The task is to find, among 11 single layers, a crystal with an effective hole mass of 1.1 mₑ, give or take 0.1 mₑ. We compute the candidates one by one with r2SCAN in GPAW. The structures were relaxed beforehand with PBEsol. Earlier calculations provide the following values of minimum direct gap for the candidates.

```json
[
  {"candidate": "PbIBr", "minimum direct gap (eV)": 3.49},
  {"candidate": "LiBiCl4", "minimum direct gap (eV)": 3.56},
  {"candidate": "ZnSiCl6", "minimum direct gap (eV)": 4.40},
  {"candidate": "InI", "minimum direct gap (eV)": 2.31},
  {"candidate": "SnIBr", "minimum direct gap (eV)": 2.96},
  {"candidate": "SrIBr", "minimum direct gap (eV)": 5.28},
  {"candidate": "NaBiCl4", "minimum direct gap (eV)": 3.43},
  {"candidate": "HgPSe2S", "minimum direct gap (eV)": 1.91},
  {"candidate": "HgSbSe2S", "minimum direct gap (eV)": 1.12},
  {"candidate": "PbSb2Te4", "minimum direct gap (eV)": 1.16},
  {"candidate": "KBiCl4", "minimum direct gap (eV)": 3.27}
]
```

Earlier results for single layers show that a larger minimum direct gap mostly goes with a larger effective hole mass. This guides the choice.

We start with HgSbSe2S, which gives 0.2 mₑ.

Since the result is too low, the next candidate has a larger minimum direct gap: InI, at 2.31 eV, giving 0.3 mₑ.

This is too low, so we pick a crystal with a larger minimum direct gap: SnIBr, at 2.96 eV. It gives 1.1 mₑ.

That is the crystal we were after. The search ends.